Which of 10 crystals that contain lithium has a volume per atom of 16.17 Å³, within 0.50 Å³? I calculate the volume per atom with PBE+D3(BJ) in Quantum ESPRESSO, one candidate at a time. Below is the mean atomic mass of all candidates, known before the search.

| candidate | structure | mean atomic mass (u) |
|---|---|---|
| LiHN2O6 | R32 | 13.2 |
| Li2Be2SbAs | P-6m2 | 38.1 |
| LiAlTe2 | Amm2 | 72.3 |
| Li2Ag4S3 | P-3m1 | 60.2 |
| LiLaO2 | P4/mmm | 44.5 |
| Li2C3 | C2/m | 10.0 |
| LiGaSeS | P-6m2 | 46.9 |
| Li5PH2 | P4/mmm | 8.5 |
| Li2Ag4Se3 | P-3m1 | 75.8 |
| LiNO3 | R3m | 13.8 |

I choose the candidates using a trend from earlier results: among crystals that contain lithium, the volume per atom is mostly larger where the mean atomic mass is higher.

I start with Li5PH2. The calculation gives 12.51 Å³.

Since the value is too low, I move to Li2Be2SbAs, whose mean atomic mass is higher at 38.1 u. The result is 16.12 Å³.

This is the crystal I was after, which ends the search.